At which biaxial strain in the (111) plane does the mean nearest-neighbour distance of CeO2 (fluorite) reach 2.329 Å, within 0.002 Å? This was determined with PBEsol calculations in GPAW. Runs are restricted to 0, +0.5, +1 and +1.5 %.

Starting at 0 %, the calculation yields 2.340 Å. The first run was made at one end of the available range, and its result was too high. Only settings on one side of it therefore remain, and the next run uses +1 %, which gives 2.319 Å. The linear estimate based on the last two runs is about +0.52 %. Running at the nearest available setting, +0.5 %, yields 2.329 Å. With this value inside the tolerance, the search is complete.